## Crystals that contain aluminium screened for longitudinal speed of sound

Which of 13 crystals that contain aluminium has a longitudinal speed of sound of 5.56 km/s, within 0.09 km/s? The longitudinal speed of sound is calculated with GFN1-xTB in tblite, one candidate at a time.

The mean atomic mass is known for every candidate. It is given below:

```
candidate      structure  mean atomic mass (u)
Al5As3P2             R3m                    42
Al4SbAsP2            R3m                    46
Al2Ga2SbP3          Amm2                    51
Al4SbAsP2           Pmm2                    46
ScAlGa6In4N12         Cm                    47
Al6SbAsP4           C222                    40
Al4In4P7N             Cm                    50
AlGaIn6P8             Pm                    65
AlP             wurtzite                    29
Al2GaIn4P7           R3m                    57
AlB5As2P4           P3m1                    30
AlIn3P3N            P3m1                    60
AlGaIn2AsP3           Cm                    62
```

Among crystals that contain aluminium, those with a higher mean atomic mass mostly have a lower longitudinal speed of sound. We use this trend to choose the next candidate. For the first candidate, AlIn3P3N, the longitudinal speed of sound is 4.80 km/s. This is too low. The next candidate should have a lower mean atomic mass. Al2Ga2SbP3, at 51 u, gives 5.53 km/s. The search ends with Al2Ga2SbP3, at 5.53 km/s, after two runs.